## What share of Pb replaced by Pd gives LaPb3 (Cu3Au type) the density of states near the Fermi level we want?

The question here is which share of Pb replaced by Pd brings the density of states near the Fermi level of LaPb3 (Cu3Au type) to 0.606 states/eV per atom, within 0.001 states/eV per atom. We answer it with LDA calculations in GPAW 26.7.0. Runs are possible at 0, 33.3, 66.7 and 100 %, and at no other settings.

The first run, at 100 %, gives 0.307 states/eV per atom. The opening run sat at one end of the range of settings, and its value was too low. With only one direction left to explore, we move to 66.7 %, which produces 0.525 states/eV per atom.

The result moved toward the target without reaching it. A run further on, at 33.3 %, gives 0.605 states/eV per atom. With this result inside the tolerance, the search is complete after three runs.